Which pressure brings the lattice parameter a of Nb3Co8Mo (P-4m2) to 4.71 Å, within 0.01 Å? Calculations with SevenNet-0, done in SevenNet 0.13.0, settle this. The available settings are 0, 3, 6 and 12 GPa. No other setting can be run.

Run 1 is at 12 GPa. It gives 4.68 Å.

The value so far is too low. Since pressure usually shortens the lattice parameters, the next setting is 6 GPa. It gives 4.71 Å. This is close enough. The search stops.